We look for the biaxial strain in the (0001) plane that brings the density of Ge4SeS7 (P3m1) to 3.93 g/cm³, within 0.01 g/cm³, using MACE-MPA-0+D3(BJ) calculations in MACE. The accessible settings are limited to 0, +1, +2 and +3 %.

The first run, at 0 %, gives 4.07 g/cm³.
So far the value is too high, and stretching a crystal usually lowers its density. Hence the next run uses +2 %. Result: 3.97 g/cm³.
A straight line through the last two runs reaches the target at about +2.8 %. The nearest available setting is +3 %, which gives 3.92 g/cm³.
The result is close enough to 3.93 g/cm³, and the search is complete after three runs.